Goal: among 10 crystals that contain vanadium, find one with a minimum optical phonon frequency of 222 cm⁻¹ within 9 cm⁻¹. Each candidate is calculated in turn with PBEsol using Quantum ESPRESSO. Earlier calculations give the bulk modulus of each candidate:

```
candidate  structure  bulk modulus (GPa)
VGaO4           Cmcm                 104
Sr2ScVO6        I4/m                 163
TaV2N3           R32                 356
VN           WC type                 363
Ti2VCN2       I4/mmm                 303
Nb3V            Pmma                 183
V2SiS2N2       P-6m2                 203
V3Au           Pm-3n                 212
V4C3N          Pm-3m                 333
VMo2N3           R32                 376
```

The choice is guided by earlier results for crystals that contain vanadium: where the bulk modulus is higher, the minimum optical phonon frequency is mostly higher too.

With VN as the starting point, the result is 579 cm⁻¹. With the value too high, Sr2ScVO6 is tried next for its lower bulk modulus of 163 GPa. Result: 31 cm⁻¹. From the last two results, a straight line points to a bulk modulus near 233 GPa. Running V3Au, at 212 GPa, gives 86 cm⁻¹. Linear estimate: a bulk modulus near 333 GPa. The closest remaining candidate is V4C3N at 333 GPa, which yields 221 cm⁻¹. This is the crystal that was looked for. It meets 222 cm⁻¹, and the search needed four runs.